### The volume per atom of TiTaW2Mo4 (P4/mmm) as a function of biaxial strain in the (001) plane

The question for TiTaW2Mo4 (P4/mmm) is at which biaxial strain in the (001) plane its volume per atom reaches 16.290 Å³, within 0.030 Å³. We answer it with EAM calculations in LAMMPS 22 Jul 2025. Runs exist for 0, +0.75, +1.5 and +2.25 % and for no other settings, so the question has to be answered on this grid.

The search begins at 0 %, where the value is 16.232 Å³. As stretching a crystal usually gives it more volume, and the present value is too low, the search moves towards +1.5 %. With this setting we obtain 16.495 Å³.

The runs at 0 % and +1.5 % fall on either side of the target, so we try +0.75 % between them. This yields 16.362 Å³. The search therefore ends without a setting that reaches the target within the tolerance. The results for 0 % and +0.75 %, which sit next to each other in the range, bracket the target of 16.290 Å³, but both lie outside the tolerance. The best we can report is 0 %, with 16.232 Å³, and a linear interpolation places the target at roughly +0.33 %.